I wanted to find the biaxial strain in the (001) plane at which Al2Pt (antifluorite) had a mean nearest-neighbour distance of 2.580 Å, to within 0.002 Å, and ran MACE-MPA-0 calculations in MACE 0.3.16 to find it. I was limited to runs at -1, 0, +1 and +2 %, so no intermediate settings were tried.

My first run was at 0 %. It gave 2.569 Å. The result so far was too low, and stretching a crystal usually moves its atoms apart. That pointed to +1 % as the next setting, which gave 2.575 Å.

The last two runs, joined by a straight line, pointed to about +1.8 %. The closest setting I could use was +2 %, and it gave 2.583 Å. I stopped once it was clear that no setting would work. +1 % and +2 % are neighbours, and their results enclosed 2.580 Å, but neither came within the tolerance. A straight line through the two results crosses the target at about +1.6 %. The closest actual result was 2.583 Å, for +2 %.